Target maximum zone-centre phonon frequency without LO shift among crystals of space group Cm

Target: maximum zone-centre phonon frequency without LO shift of 535.2 cm⁻¹ (tolerance 10.0 cm⁻¹). Candidates: 8 crystals of space group Cm. Method: PET-OMat-S, UPET, one candidate per run. Values of the bulk modulus, known from earlier calculations, are:

```
candidate    bulk modulus (GPa)
Al4In2P5N                  77.2
Y2Sc2InN5                 163.4
NaGaHg2Se3S                36.6
Ti2Nb3CrN6                259.8
Al4GaSb5                   48.6
GeSn2C                     66.5
TaBiSe4                    15.9
TiWSnTe6                   16.5
```

Among crystals of space group Cm, a higher bulk modulus has mostly gone with a higher maximum zone-centre phonon frequency without LO shift in earlier results, and the search uses this. For Ti2Nb3CrN6, the first candidate, the calculation gives 603.7 cm⁻¹. Since the value is above the target, Y2Sc2InN5 is chosen for its lower bulk modulus (163.4 GPa). Result: 531.0 cm⁻¹. The crystal sought has been found, after two runs.